Using PET-MAD-S 1.6+D3(BJ) in UPET, I searched 12 crystals of four elements for a maximum zone-centre phonon frequency without LO shift of 334.73 cm⁻¹, within 30.00 cm⁻¹, one calculation at a time.

I started from earlier calculations, which provide the volume per atom of every candidate, as listed below.

| candidate | structure | volume per atom (Å³) |
|---|---|---|
| AlGaInAs3 | P3m1 | 24.30 |
| YSc2InN4 | C2/m | 12.36 |
| Sc3Al4InN8 | R-3m | 9.77 |
| InBPN | P3m1 | 13.70 |
| Bi6Te3Se4S2 | P-1 | 30.11 |
| SiPbCS | R3m | 21.72 |
| Bi3SbTe3S3 | Pm | 29.71 |
| BiSb3Te5Se | Cm | 32.49 |
| Ca2ZrSnO6 | Fm-3m | 13.32 |
| GaInSeS | Cm | 25.35 |
| In2Ag2Te3Se | C2 | 31.81 |
| ZnSnPbSe4 | I-4 | 30.65 |

In earlier results for crystals of four elements, a larger volume per atom is mostly paired with a lower maximum zone-centre phonon frequency without LO shift. I used that pattern to decide which candidate to try.

1. The search opens with SiPbCS, whose maximum zone-centre phonon frequency without LO shift turns out to be 973.96 cm⁻¹.
2. The result is above the target, so I picked BiSb3Te5Se, whose volume per atom is larger at 32.49 Å³. It gives 176.73 cm⁻¹.
3. The linear estimate from the last two results is a volume per atom of about 30.36 Å³. Bi6Te3Se4S2, with 30.11 Å³, is nearest among those left and gives 223.57 cm⁻¹.
4. Fitting a straight line to the last two results suggests a volume per atom of about 24.46 Å³. The nearest remaining candidate, AlGaInAs3 with 24.30 Å³, gives 369.77 cm⁻¹.
5. A linear estimate points to a volume per atom of roughly 25.69 Å³. Among the remaining crystals, GaInSeS is closest at 25.35 Å³, and its result is 336.63 cm⁻¹.

That meets the target of 334.73 cm⁻¹, so this crystal is the one.